The pressure at which ZrTiSiGe (Pm) reaches a set lattice parameter b

Runs with PET-OMAD-S in UPET 0.3.1 are used to find the pressure at which ZrTiSiGe (Pm) reaches a lattice parameter b of 3.732 Å. A deviation of up to 0.003 Å is accepted. Calculations are available only at 0, 4, 8 and 12 GPa.

The first run is at 0 GPa. It gives 3.799 Å. A result that is too high calls for a change of setting. The change is chosen because pressure usually shortens the lattice parameters. 8 GPa is taken next. It yields 3.751 Å. A linear estimate gives about 11.2 GPa. The run is made at 12 GPa, as close as the settings allow. The result is 3.731 Å. This is within the tolerance. The search ends here.

For reference, the following table gives every run in the order in which it was made.

```
pressure (GPa)  b (Å)
0               3.799
8               3.751
12              3.731
```